## Search over biaxial strain in the (001) plane for a given mean nearest-neighbour distance of SiSn3O8 (Immm)

Task: set the biaxial strain in the (001) plane so that the mean nearest-neighbour distance of SiSn3O8 (Immm) is 1.947 Å, within 0.001 Å. Method: PBE. Program: SIESTA. Calculations can be done at 0, +0.75, +1.5 and +2.25 % and at no other setting.

First run at 0 %. Result: 1.933 Å. Result so far: too low. From physics, stretching a crystal usually moves its atoms apart. The search therefore continues with +1.5 %, which gives 1.942 Å.

A linear estimate from the last two runs gives about +2.33 %. The run is made at +2.25 %, the nearest setting. Result: 1.947 Å. The target 1.947 Å is met within the tolerance. The search ends here.

All runs described above are given below, in order.

\begin{tabular}{lr}
\hline
strain (\%) & mean nearest-neighbour distance (Å) \\
\hline
0 & 1.933 \\
1.5 & 1.942 \\
2.25 & 1.947 \\
\hline
\end{tabular}